This example searches 10 crystals that contain tungsten for a mean nearest-neighbour distance of 2.6742 Å, within 0.0300 Å. Using GPAW with PBEsol, we calculate the candidates one by one. The mean atomic mass is already known for every candidate and is listed in the table below.

```
candidate         mean atomic mass (u)
TaW2Mo (Pmmm)                    161.1
FeW3 (Fm-3m)                     151.8
ZrW3Si5 (Cm)                      87.0
CsW2O6 (Fd-3m)                    66.3
Sr2CuWO6 (I4/m)                   51.9
ZrHfW2Mo2 (Imm2)                 138.2
Mn3Zn4W (P4/mmm)                  76.3
PdWGe (P-62m)                    121.0
Ti2W3 (C2/m)                     129.5
HfW2GeO8 (Immm)                   62.2
```

Earlier results for crystals that contain tungsten show that those with a higher mean atomic mass mostly have a larger mean nearest-neighbour distance, and this guides the choice of candidates.

The search starts with PdWGe, which gives 2.4729 Å.

Below the target: a higher mean atomic mass is needed, and FeW3, at 151.8 u, gives 2.6678 Å.

This matches the target within the tolerance, so this crystal is the one we were looking for.